## Adjusting biaxial strain in the (0001) plane to bring TiAs (NiAs type) to a target volume per atom

I want the biaxial strain in the (0001) plane at which TiAs (NiAs type) has a volume per atom of 17.80 Å³, to within 0.02 Å³. The runs are r2SCAN calculations in VASP. I can only run the calculations at -0.8, 0, +0.8 and +1.6 %.

At 0 % the first run gives 17.65 Å³.
The last result is too low, and stretching a crystal usually gives it more volume. I therefore chose +1.6 % as the next setting. Result: 17.95 Å³.
A straight line through the last two runs reaches the target at about +0.80 %. The nearest available setting is +0.8 %, which gives 17.80 Å³.
This is close enough to 17.80 Å³, and the search ends.